We want the biaxial strain in the (0001) plane at which Co2CuAg (R3m) has a mean nearest-neighbour distance of 2.478 Å, to within 0.001 Å. The runs use PBEsol in VASP 6.6.1. The available settings are -1, 0, +1 and +2 %. There are no runs at any other setting.

First run, at 0 %: 2.466 Å. We know that stretching a crystal usually moves its atoms apart. With the current value too low, that points to +1 %, and the run there gives 2.472 Å.

A linear estimate from the last two runs gives about +2.0 %. The closest available setting is +2 %, and it gives 2.478 Å. That is within the tolerance, so the search stops here.

The table lists every run described above, in the order in which they were made.

```
strain (%)  mean nearest-neighbour distance (Å)
0                                         2.466
1                                         2.472
2                                         2.478
```